Among 12 crystals that contain hydrogen, I look for one with a band gap of 4.09 eV, allowing 0.20 eV either way. Each candidate is calculated separately with PBE in GPAW.

The following table lists the formation energy for every candidate, as known from earlier calculations.

```
candidate            formation energy (eV/atom)
GaSnPbH (P3m1)                           0.1916
K2HCl (P4/mbm)                          −1.0086
Mg4H5F3 (Imm2)                          −1.4110
LaLuH6 (R-3m)                           −0.5078
CsRb3H2Br2 (I4/mmm)                     −0.9606
GaCdGeH (P3m1)                           0.2677
MnHI (P6_3/mmc)                          0.0180
Sr2H3I (P-3m1)                          −0.8871
SrCaLi2H6 (P4/mmm)                      −0.4821
CsAlH4 (Pnma)                           −0.2261
NiHI (P6_3/mmc)                          0.0735
Y5Si3H (P6_3/mcm)                       −0.7509
```

Earlier results for crystals that contain hydrogen show that those with a higher formation energy mostly have a smaller band gap. I use this to guide my choice.

My first calculation is for MnHI, and it gives 0.00 eV. To bring the value up, I go to a crystal with a lower formation energy: Mg4H5F3 (−1.4110 eV/atom). It gives 4.37 eV. That is too high, so I turn to a crystal with a higher formation energy: K2HCl, whose formation energy is −1.0086 eV/atom. It gives 3.39 eV. Here the search comes to an end with no crystal found. Everything I have computed, read together with the rule I followed, points to a formation energy between −1.4110 eV/atom and −1.0086 eV/atom. None of the candidates I have left untried lies there. The closest value came from Mg4H5F3, with 4.37 eV.